For CsTlBr3 (cubic perovskite), the strain along [110] under uniaxial stress is to be found at which the uniaxial stress comes to -0.45 GPa, with a tolerance of 0.06 GPa. The runs are done with PBE+D4 in CP2K. The runs are restricted to -3, -1.5, +1.5 and +3 %.

A starting run at -3 % yields -0.56 GPa.

Because more stretching needs more tensile stress, a value that is too low indicates on which side the next setting should lie. The setting -1.5 % was taken and yielded -0.27 GPa. A setting that meets the tolerance was not found. The results at -3 % and -1.5 %, which are neighbours among the available settings, lie on either side of -0.45 GPa, and the one at -3 % is closest, with -0.56 GPa. By linear interpolation, -0.45 GPa would be reached at about -2.4 %.